The question is which of 9 crystals of three elements reaches a minimum direct gap of 0.941 eV within 0.200 eV. Calculations with HSE06@PBE in GPAW address one candidate at a time. All crystal structures come from a prior relaxation with LDA.

Known mean atomic mass for all candidates:

| candidate | mean atomic mass (u) |
|---|---|
| BaZrO3 (cubic perovskite) | 55 |
| Ga2AsP (R3m) | 61 |
| WMoO6 (P4mm) | 47 |
| ZnCd3S4 (Cm) | 66 |
| CaZrO3 (Pnma) | 36 |
| MgZn5O6 (P3m1) | 37 |
| AlGa3Sb4 (Cm) | 90 |
| GaAlSb2 (P3m1) | 85 |
| NaMgP (P6_3mc) | 26 |

The choice relies on earlier results for crystals of three elements: where the mean atomic mass is higher, the minimum direct gap is mostly smaller. Ga2AsP is calculated first: 1.989 eV. Too high. Next is ZnCd3S4, with the higher mean atomic mass of 66 u, giving 2.292 eV. For ZnCd3S4 the result moved the wrong way. This shows that mean atomic mass alone does not determine the outcome. The search continues. A candidate with a higher mean atomic mass should bring the value down. The next one is GaAlSb2, whose mean atomic mass is 85 u, and it gives 0.835 eV. This crystal matches the target of 0.941 eV. The search ends after three runs.